Search among crystals of space group Amm2 that contain oxygen for a specified effective electron mass

Which of 10 crystals of space group Amm2 that contain oxygen has an effective electron mass of 0.239 mₑ, within 0.030 mₑ? The effective electron mass is calculated with PBE in CP2K, one candidate at a time. Structural relaxation was carried out in advance with PBEsol.

The band gap of each candidate is known from earlier calculations and is listed in the following table.

```
candidate	band gap (eV)
ZrHfPb2O6	2.18
Hf3GeO8	2.50
KHf2BiO6	3.60
Y3BiSeSO4	2.08
KSn2BiO6	1.16
KTi2BiO6	2.45
BaSn2PbO6	1.06
Y3BiS2O4	2.36
KZr2BiO6	3.51
ZrSnPb2O6	2.26
```

For crystals of space group Amm2 that contain oxygen, a larger effective electron mass has mostly been found together with a larger band gap in earlier results, and candidates are chosen on this basis.

The first crystal calculated is Y3BiS2O4, with an effective electron mass of 1.054 mₑ. Too high a value calls for a smaller band gap, and BaSn2PbO6, with 1.06 eV, is calculated next, yielding 0.226 mₑ. This is the crystal that was sought, and the search ends after two runs.